Finding a crystal with the wanted net spin moment per atom among crystals of space group Pmmm that contain platinum

Goal: find which of 8 crystals of space group Pmmm that contain platinum comes to a net spin moment per atom of 1.04 μB, within 0.03 μB. I ran LDA (VWN) in FLEUR MaX-R8.1, one candidate after another. Before these calculations, the structures had been relaxed with PBEsol. The table below gives the density of states near the Fermi level of each candidate, taken from earlier calculations.

```
candidate  DOS within 0.2 eV of the Fermi level (states/eV per atom)
FeNiPdPt                                                       0.960
CoNiPt2                                                        1.234
Mn2NiPt                                                        0.739
FeCoNiPt                                                       0.791
CoAgPtRu                                                       1.624
Fe2NiPt                                                        0.691
Co2NiPt                                                        1.154
FeNi2Pt                                                        1.142
```

Earlier results for crystals of space group Pmmm that contain platinum show that those with a higher density of states near the Fermi level mostly have a smaller net spin moment per atom. I used this to guide the choice.

I started with Fe2NiPt, which gives 1.58 μB.

Since the result is above the target, I picked FeNiPdPt, with a higher density of states near the Fermi level of 0.960 states/eV per atom. Its result is 1.14 μB.

Above the target, so I went to a higher density of states near the Fermi level. FeNi2Pt (1.142 states/eV per atom) gives 1.05 μB.

This crystal fits the target within the tolerance, and I stopped the search after three runs.